We want to find the strain along [001] under uniaxial stress at which WMoP2I2 (Pmc2_1) has a density of 7.37 g/cm³, give or take 0.01 g/cm³. To do so, we run calculations with r2SCAN+D3(BJ) in VASP 6.6.1. It helps to keep in mind that the calculations cover just -1, 0, +1 and +2 %, and nothing beyond these settings.

The search opens at +2 %, with a result of 7.28 g/cm³.
It is known that stretching a crystal usually lowers its density. Because the result obtained so far is too low, the next run uses 0 %, and it yields 7.34 g/cm³.
If the result changed in a straight line, the target would lie at about -1.0 %. The run at -1 %, the nearest available setting, gives 7.37 g/cm³.
This result is within the tolerance, which brings the search to an end.

The following table gathers the runs from the account above, from first to last.

```
strain (%)  density (g/cm³)
2                      7.28
0                      7.34
-1                     7.37
```